## The biaxial strain in the (11-20) plane needed for a chosen density in VGa3O7 (R3m)

The question is at which biaxial strain in the (11-20) plane the density of VGa3O7 (R3m) reaches 4.783 g/cm³, within 0.008 g/cm³. We answer it with GFN1-xTB calculations in tblite 0.8.0. Only -1, 0, +1 and +2 % are possible settings for a run here.

At 0 % the result is 4.728 g/cm³.

The current value is too low, and stretching a crystal usually lowers its density. So the next run uses -1 %. The result is 4.780 g/cm³. That is inside the tolerance. No further runs are needed.